A search of crystals that contain gallium for a specified maximum zone-centre phonon frequency without LO shift

The task was to identify which of 12 crystals that contain gallium has a maximum zone-centre phonon frequency without LO shift of 295 cm⁻¹ within 20 cm⁻¹. The maximum zone-centre phonon frequency without LO shift was computed successively for individual candidates with SevenNet-l3i5+D3(BJ) in SevenNet. Below, each candidate is listed together with its known mean atomic mass.

```
candidate          mean atomic mass (u)
Ga2SiO5 (Pnnm)                       31
ScGa2InO6 (R3)                       40
GaP (wurtzite)                       50
GaSb (wurtzite)                      96
GaIn3Se3S (Cm)                       85
ScAl2GaO6 (P-3m1)                    26
Y2AlGaO6 (Cm)                        37
Ga8Te3Se3S2 (Pm)                     78
Ca2TaGaO6 (I4/m)                     43
GaInTe2 (P6_3mc)                    110
YGa2InO6 (P-3m1)                     44
GaIn3Se3S (P3m1)                     85
```

For crystals that contain gallium, earlier results indicate that the maximum zone-centre phonon frequency without LO shift is mostly lower where the mean atomic mass is higher. The search made use of this relation.

1. The calculation for GaIn3Se3S (Cm), taken first, gives 267 cm⁻¹.
2. As the result falls short of the target, we turned to a crystal with a lower mean atomic mass, namely GaP (50 u), which yields 346 cm⁻¹.
3. A straight line through the two most recent results meets the target at a mean atomic mass near 73 u. The nearest remaining candidate, Ga8Te3Se3S2 with 78 u, gives 282 cm⁻¹.

This agrees with the target of 295 cm⁻¹ within the tolerance, so this crystal is the one sought, identified after three runs.